**Searching crystals of space group I-4 for a target band gap**

Which of 11 crystals of space group I-4 has a band gap of 0.93 eV, within 0.10 eV? We calculate the band gap for one candidate at a time with PBEsol in VASP 6.6.1.

Each candidate's mean atomic mass is already available. The table lists it.

\begin{tabular}{lr}
\hline
candidate & mean atomic mass (u) \\
\hline
AlInCu2Te4 & 97.41 \\
GaCuHg2Te4 & 130.61 \\
GaInNiTe4 & 107.66 \\
TiSiO4 & 23.32 \\
LiCuHgPbTe4 & 123.58 \\
Ag2GePbS4 & 77.98 \\
Al2CuAuTe4 & 103.11 \\
Zn2AlPN4 & 30.59 \\
ZrHfTa2O8 & 63.30 \\
ZnBeGaCuS4 & 41.99 \\
Ga4InN5 & 46.37 \\
\hline
\end{tabular}

For crystals of space group I-4, earlier results link a higher mean atomic mass to a smaller band gap in most cases. The choice of candidates follows this rule.

The search begins with TiSiO4, which gives 4.10 eV. We need a lower value and therefore a higher mean atomic mass. The next candidate, Al2CuAuTe4 (103.11 u), yields 0.76 eV. The last two results, joined by a straight line, point to a mean atomic mass near 99.05 u. Running AlInCu2Te4, whose mean atomic mass of 97.41 u is the nearest among those left, gives 0.54 eV. AlInCu2Te4 went the wrong way relative to the target. The mean atomic mass does not tell the whole story, so the search continues. Since the value is below the target, the next choice is Ag2GePbS4, whose mean atomic mass is lower at 77.98 u. The result is 0.98 eV. With this result the target of 0.93 eV is met, and the search among the crystals is complete.